This part of the data set asks which of 9 crystals that contain silicon has a band gap of 3.6 eV, within 0.2 eV. The band gap is calculated for one candidate at a time with PBEsol in Quantum ESPRESSO 7.5. Structural relaxation was done beforehand with PBE, and the values here were calculated on those structures. The search uses the mean atomic mass of each candidate, already known and given in this table.

```
candidate            mean atomic mass (u)
MoSi (Cmmm)                         62.02
SiSnC2 (P3m1)                       42.70
TiCo2MoSi2 (Pmn2_1)                 52.98
SnSiO4 (I-4)                        35.13
Pt2Si3 (P6_3/mmc)                   94.88
Ru4SiGe (P-6m2)                     84.17
Si2GeN4 (Pm)                        26.40
YScSi2O7 (C2/c)                     27.46
Y2Si2O7 (C2/m)                      31.45
```

Within crystals that contain silicon, previous results show an opposite trend between the two properties: as the mean atomic mass increases, the band gap mostly decreases. The next candidate is chosen with this in mind.

First, Pt2Si3 is calculated. Its band gap is 0.0 eV. To bring the result up, the search picks a crystal with a lower mean atomic mass: TiCo2MoSi2 (52.98 u). It gives 0.0 eV. That is below the target. The next candidate therefore has a lower mean atomic mass: Si2GeN4, at 26.40 u, which gives 3.5 eV. This crystal meets the target of 3.6 eV, which ends the search.